# Finding the biaxial strain in the (001) plane that gives SrSbP (P4/nmm) a chosen mean nearest-neighbour distance

For SrSbP (P4/nmm) we are looking for the biaxial strain in the (001) plane that gives a mean nearest-neighbour distance of 2.632 Å, with a tolerance of 0.001 Å. The calculations use PBEsol in VASP. The list of possible settings is short: 0, +0.8, +1.6 and +2.4 %. Nothing outside that list can be run.

We begin at 0 %, which gives 2.643 Å.

Starting at the edge of the available settings gave a value above what we want. Nothing lies past that edge, so the search can only continue inward, with +1.6 %. That run gives 2.635 Å.

If we draw a straight line through the last two points, it hits the target near +2.20 %. So we run at +2.4 %, the closest available setting, and get 2.632 Å.

That is within the tolerance of the target, so the search ends here.